The question was at which pressure the transverse speed of sound of MgSiO3 (R-3) reaches 5.95 km/s, within 0.01 km/s. It was answered by calculations with PET-OMAD-S in UPET 0.3.1. The settings at which runs are possible are limited to 0, 3, 6, 9 and 12 GPa.

At 3 GPa, the first run gave 5.83 km/s. Too low a value was obtained, and one run does not show which way to go. A second run at 0 GPa gave 5.75 km/s. The direction was wrong, so the search turned to the other side, to 6 GPa, which gave 5.89 km/s. A straight line through the last two runs reaches the target at about 8.6 GPa. The nearest available setting, 9 GPa, was run next and gave 5.94 km/s. This agrees with the target of 5.95 km/s within the tolerance. In total, four runs were made.